The question is at which biaxial strain in its plane the film height of GeBi2Te4 (single layer) reaches 10.91 Å, within 0.02 Å. I answered it with r2SCAN calculations in the unnamed plane-wave code. I can only run it at 0, +1, +2 and +3 %.

At 0 %, the first result is 11.01 Å.

My first run sat at the very end of the available settings. Its value came out too high. So the search can only move in one direction. I ran +2 % next. The result is 10.81 Å.

Drawing a straight line through the last two points puts the target near +1.0 %. The nearest setting I can use is +1 %. It gives 10.91 Å.

That is within the tolerance, so the search stops here.